Among 10 crystals that contain manganese, we look for one with a volume per atom of 10.220 Å³, within 0.600 Å³. We calculate candidates one by one with PBE in the unnamed code.

Below we list the mean atomic mass of the candidates, known beforehand.

| candidate | mean atomic mass (u) |
|---|---|
| MnHgO3 (cubic perovskite) | 60.7 |
| MnFe3 (Cmmm) | 55.6 |
| Eu2MnCrSb4 (Imm2) | 112.2 |
| MgMnSe2 (Fd-3m) | 59.3 |
| NaLiMgMn3O8 (R3m) | 24.8 |
| MnPtF6 (R-3) | 45.5 |
| MnNi3 (P4/mmm) | 57.8 |
| MnZn2Te3 (Imm2) | 94.7 |
| Li2Mn3NiO8 (R-3m) | 26.1 |
| MnZnF4 (P4/mmm) | 32.7 |

Earlier results for crystals that contain manganese show that those with a higher mean atomic mass mostly have a larger volume per atom. We use this to guide the choice.

First we calculate Eu2MnCrSb4, which gives a volume per atom of 25.779 Å³.

Too high. A lower mean atomic mass should help, so we try MnFe3 (55.6 u) and get 11.257 Å³.

A straight line through the last two results puts the target at a mean atomic mass of about 51.6 u. Of the candidates left, MnPtF6 comes nearest (45.5 u), and it gives 14.555 Å³.

The value for MnPtF6 departs from the target, against expectation. We keep in mind that the mean atomic mass is only a guide, and go on. We need a lower value, so we choose Li2Mn3NiO8, with a lower mean atomic mass of 26.1 u. Its result is 9.962 Å³.

With this crystal the search is complete after four runs, since it is the one we are looking for.